The aim was to find the biaxial strain in the (11-20) plane at which the strain normal to the plane of AlGa5Sb6 (P3m1) came to -0.76 %, within 0.09 %. The runs used PBEsol in VASP 6.6.1. Only a fixed set of settings was available for the simulations: -1.5, -0.75, +0.75 and +1.5 %.

Starting at -1.5 %, the calculation returned 0.97 %. The value so far was too high. Since a crystal that is stretched in a plane usually gets thinner across it, the next run used -0.75 %, which gave 0.46 %. A linear estimate from the last two runs put the target near +1.04 %, so the run was made at +0.75 %, the closest setting available. It gave -0.41 %. Fitting a straight line to the last two runs gave an estimate of about +1.35 %. The closest available setting was +1.5 %, and it yielded -0.79 %. That was close enough to -0.76 %, and the search ended after four runs.